Among 8 crystals of four elements, which has an effective electron mass of 0.624 mₑ, within 0.020 mₑ? To find out, we calculated the effective electron mass of one candidate at a time with LDA in SIESTA. The geometries entering these calculations come from a prior relaxation with r2SCAN+rVV10. The following table lists the band gap of each candidate, taken from earlier calculations.

\begin{tabular}{lr}
\hline
candidate & band gap (eV) \\
\hline
Ge4TeSe2S (Cm) & 0.86 \\
SnBiSbTe4 (R-3m) & 0.38 \\
NbSn2BiO6 (R3) & 1.80 \\
Ca2GeSnF8 (P4mm) & 3.69 \\
GeBiSbTe4 (C2/m) & 0.43 \\
Mg2ZnSn5O8 (Pmm2) & 1.17 \\
Mg2ZnGe3O6 (Pm) & 1.20 \\
MgZn2Sn5O8 (Pmm2) & 1.25 \\
\hline
\end{tabular}

The choice is guided by earlier results for crystals of four elements: those with a larger band gap mostly also have a larger effective electron mass. Starting with SnBiSbTe4, we obtain an effective electron mass of 0.121 mₑ. The value lies below the target. A crystal with a larger band gap is therefore next: NbSn2BiO6, whose band gap is 1.80 eV. It gives 1.176 mₑ. Fitting a straight line to the last two results gives a band gap of about 1.06 eV for the target. The next candidate is Mg2ZnSn5O8 (1.17 eV), the nearest one remaining, which gives 0.530 mₑ. A straight line through the last two results puts the target at a band gap of about 1.26 eV. Of the candidates left, MgZn2Sn5O8 comes nearest (1.25 eV), and it gives 0.622 mₑ. This crystal therefore meets the requirement, and no further candidates need to be calculated.